### Target lattice parameter b of Li2TaNbO6 (Amm2): determination of the required pressure

The pressure at which the lattice parameter b of Li2TaNbO6 (Amm2) reaches 6.3284 Å within 0.0200 Å is sought. It is determined by PBEsol calculations with VASP. Calculations can be carried out only at 0, 5, 10 and 20 GPa.

The calculation at 0 GPa yields 6.5620 Å. It is known that pressure usually shortens the lattice parameters. With the current value too high, 10 GPa was therefore chosen next, and 6.3242 Å was obtained. This result lies within the tolerance of the target value, so no further runs were made. An exact 6.3284 Å would correspond to about 9.82 GPa, as interpolated between the runs.